This section seeks, among 9 crystals that contain aluminium, a crystal whose elastic constant C44 equals 14 GPa to within 3 GPa, with each candidate calculated in turn using SevenNet-0 as implemented in SevenNet 0.13.0. As a starting point, the table below collects the volume per atom of each candidate, as obtained in earlier calculations.

| candidate | structure | volume per atom (Å³) |
|---|---|---|
| Rb2Al2SO3 | R-3m | 20.44 |
| GaAlN2 | P3m1 | 11.16 |
| AlGa2Sb3 | P3m1 | 30.17 |
| AlGa2SbAs2 | P3m1 | 25.54 |
| AlCo2W | P4/mmm | 12.61 |
| Al2In4Sb5P | P3m1 | 32.44 |
| TiAl2Co2Ni | P-4m2 | 15.14 |
| TiAl | P4/mmm | 16.22 |
| Sc2AlInO6 | P-6m2 | 12.05 |

The choice of candidates is guided by earlier results for crystals that contain aluminium, in which the elastic constant C44 is mostly lower where the volume per atom is larger.

The search begins with TiAl, whose elastic constant C44 comes out as 41 GPa.

Since this is too high, a crystal with a larger volume per atom is taken next: Rb2Al2SO3, with a volume per atom of 20.44 Å³, which gives 19 GPa.

The result lies above the target, so the next candidate should have a larger volume per atom. This is AlGa2SbAs2, whose volume per atom is 25.54 Å³, and it yields 19 GPa.

With the value too high, the next choice is AlGa2Sb3, which has a larger volume per atom of 30.17 Å³ and gives 15 GPa.

With this result, the crystal in question is identified as the one that was sought, after four runs in total.